The share of Si replaced by Sn that brings Si (diamond) to the wanted density

The question is at which share of Si replaced by Sn the density of Si (diamond) reaches 2.57 g/cm³, within 0.10 g/cm³. I answer it with PBE calculations in CP2K. The available runs cover 0, 12.5, 62.5, 75 and 100 %, with nothing in between.

The first run, at 100 %, gives 5.30 g/cm³. The first run was made at an extreme of the available settings, and the value obtained was too high. Only the settings on one side therefore remain, and 75 % is taken next. It gives 4.92 g/cm³.

The step helps but falls short, so 12.5 % is next. It gives 2.96 g/cm³. Going by a straight line through the last two points, the target lies at about 0 %. So I take 0 %, the nearest setting, which gives 2.29 g/cm³. Although 2.57 g/cm³ falls between the results for the neighbouring settings 0 % and 12.5 %, neither of them comes within the tolerance, so the search ends without a match. Of the two, 0 % comes closest with 2.29 g/cm³, and interpolating linearly between them puts the target near 5 %.

For reference, this table collects every run from the text above, in the order in which I ran them.

```
share replaced (%)  density (g/cm³)
100                            5.30
75                             4.92
12.5                           2.96
0                              2.29
```